Out of 12 films with (110) faces, I wanted one whose ionisation energy came to 5.2 eV within 0.2 eV. I ran HSE06@PBE calculations in GPAW, one candidate after another. The geometries came from an earlier relaxation with PBE. For each candidate, the band gap from earlier calculations is shown in the table.

| candidate | crystal structure | film | band gap (eV) |
|---|---|---|---|
| HfSnS4(110) | Imma | 10.4 Å | 1.878 |
| AgPS3(110) | C2/m | 5.7 Å | 2.750 |
| Al3SbAs2(110) | – | 12 Å, Sb at the surface | 1.112 |
| SnPb2S3(110) | I4/mmm | 6.0 Å | 1.990 |
| GeO2(110) | rutile | 15.9 Å | 2.859 |
| SiGe(110) | zinc blende | 5.9 Å, H-capped | 2.174 |
| LiZnN(110) | – | 10 Å, Li at the surface | 1.487 |
| In2Ge2O7(110) | C2/m | 16.0 Å | 3.179 |
| CsKSnCl6(110) | F-43m | 11.2 Å | 3.954 |
| ZnSe(110) | zinc blende | 14.2 Å | 2.526 |
| NaLaO2(110) | – | 8 Å, La at the surface | 2.990 |
| SiO2(110) | I-4 | 18.8 Å | 5.603 |

In earlier results for films with (110) faces, the ionisation energy was mostly higher when the band gap was larger, which I used to pick the next candidate.

1. First I calculated ZnSe(110). Its ionisation energy was 6.4 eV.
2. The result was above the target, so the next candidate needed a smaller band gap. I chose HfSnS4(110) (1.878 eV), which gave 6.9 eV.
3. The step to HfSnS4(110) led away from the target, against expectation, so the band gap did not tell the whole story. The search continued. Since the value was too high, I went for Al3SbAs2(110), with a smaller band gap of 1.112 eV. It came out at 5.1 eV.

With this crystal inside the tolerance, the search was complete after three runs.